## Worked example: choosing from crystals that contain titanium by density

We are given 8 crystals that contain titanium and wish to find one whose density lies within 0.10 g/cm³ of 4.45 g/cm³. The density is computed for a single candidate at a time, with PBEsol in the unnamed plane-wave code. The mean atomic mass of each candidate is already known and is given in the table below.

| candidate | mean atomic mass (u) |
|---|---|
| Ti2NiSe2S2 (C2/m) | 53.8 |
| SrHfTiPbO6 (Pmmm) | 61.7 |
| Ti2MoCN2 (I4/mmm) | 38.6 |
| TiSi (Cmmm) | 38.0 |
| TiVMo2N4 (P3m1) | 43.3 |
| TiW3 (Cmmm) | 149.8 |
| BaTiO3 (P4mm) | 46.6 |
| Mg2TiO4 (spinel) | 22.9 |

Previous results for crystals that contain titanium suggest that a higher mean atomic mass generally accompanies a higher density. The choice of candidate is guided by this.

1. For the first candidate, BaTiO3, we obtain a density of 6.12 g/cm³.
2. The result is above the target. The next candidate should have a lower mean atomic mass, and Mg2TiO4, at 22.9 u, gives 3.62 g/cm³.
3. The straight line through the last pair of results reaches the target at a mean atomic mass of about 30.8 u. We therefore take TiSi, whose mean atomic mass is 38.0 u, and find 4.47 g/cm³.

So this is the crystal we were seeking, and no further candidates need be examined.